The task is to find the thickness of a film with (110) faces that brings the surface energy of InN (zinc blende) to 1.265 J/m², within 0.010 J/m². Each run uses PET-MAD-S 1.6 in UPET. Only the settings 3.5, 7.1, 10.6 and 14.1 Å are available for this search.

At 14.1 Å, the first calculation gives 1.501 J/m². The first result, from a setting at the end of the range, lies above the target. The remaining settings all lie on one side, and the search picks 7.1 Å from them. This run returns 1.486 J/m². The step went the right way and stopped short, so the run at 3.5 Å, further along, follows and gives 1.269 J/m². This result is close enough to 1.265 J/m², and the search ends after three runs.